The lattice parameter b of AlInAs2 (Cm) should reach 4.0076 Å within 0.0060 Å. The share of As replaced by P is varied to find the point. Method: PET-OMAD-S, program: UPET 0.3.1. The choice is limited to 0, 16.7, 50, 83.3 and 100 %. Runs at other settings are not possible.

First setting 50 %. The value comes out as 4.0681 Å.

The value lies above the target. A second run at 100 % should show the direction. It gives 3.9943 Å.

A straight line through the last two runs reaches the target at about 91 %. The nearest available setting is 83.3 %. It gives 4.0222 Å.

The search ends without a match. Settings 83.3 % and 100 % bracket the target of 4.0076 Å. Neither is close enough. 100 % comes closest, with 3.9943 Å. Interpolating between the two gives about 92 %.